For AlP (wurtzite) I look for the share of P replaced by As that brings the band gap to 2.259 eV, give or take 0.009 eV, using r2SCAN in GPAW 26.7.0. The structures were relaxed beforehand with PBE, not with the method used here. Runs are possible at 0, 16.7, 66.7, 83.3 and 100 % only, so I have to work with those points.

First run at 66.7 %: 2.181 eV. Too low. With a single run I cannot tell the direction, so I make a second run at 0 %, which gives 2.317 eV. From a straight line through the last two runs the target should lie at about 28 %. At 16.7 %, the closest I can use, I get 2.263 eV. Close enough to 2.259 eV. I stop the search after three runs.